The question to be answered is at which biaxial strain in the (001) plane the band gap of Cd3Pb2SeS4 (Imm2) reaches 1.221 eV, within 0.010 eV. It is answered by calculations with r2SCAN in VASP. The geometries were taken from an earlier relaxation carried out with PBEsol. It is assumed that runs are possible at -0.75, 0, +0.75 and +1.5 % and at no other settings.

First, the calculation is carried out at +1.5 %. The result is 1.311 eV. A result that is too high was obtained at the extreme setting used first. Hence only the settings on the remaining side need be considered. With 0 %, the value 1.196 eV is found.

As the target lies between the outcomes at 0 % and +1.5 %, the next run is placed at +0.75 %. This yields 1.253 eV. Between 0 % and +0.75 %, which are neighbours among the available settings, the result passes through 1.221 eV. Neither value is within the tolerance, however. The setting 0 % comes closest, giving 1.196 eV. If a straight line is drawn between the two results, the target is met at about +0.33 %.